This search determines which of 15 crystals that contain tin reaches a mean nearest-neighbour distance of 2.73 Å within 0.05 Å. The mean nearest-neighbour distance is obtained with SevenNet-0 in SevenNet, for one candidate per run.

The mean atomic mass of each candidate is already known and is listed below.

| candidate | mean atomic mass (u) |
|---|---|
| CaCu2Sn2 (P4/nmm) | 80.9 |
| SnSiO4 (P6_3) | 35.1 |
| CuPd2Sn (Heusler) | 98.8 |
| V3Sn (P6_3/mmc) | 67.9 |
| SiGeSnO6 (P1) | 35.0 |
| Si4GeSnO12 (C2) | 27.5 |
| Si5Sn2Pb (Pm) | 73.1 |
| Li2MgSnS4 (Pc) | 35.6 |
| SnC2O6 (C2) | 26.5 |
| CuAg5Sn2 (Pm) | 105.0 |
| AuSn4 (Ccce) | 134.4 |
| SiGeSn2O8 (C2/m) | 38.8 |
| CaSnB2O6 (R-3) | 27.6 |
| KLaZrSnO6 (I4/mmm) | 48.4 |
| ZrHfSnS6 (P3m1) | 64.5 |

Selection rule, valid for crystals that contain tin: a higher mean atomic mass mostly indicates a larger mean nearest-neighbour distance, according to earlier results.

Starting with AuSn4, the calculation yields a mean nearest-neighbour distance of 2.93 Å.

Since the value exceeds the target, the search moves to a lower mean atomic mass. CuAg5Sn2, at 105.0 u, gives 2.91 Å.

The value is too high. CaCu2Sn2, with its lower mean atomic mass of 80.9 u, is calculated next and yields 2.75 Å.

This crystal meets the criterion, which concludes the search.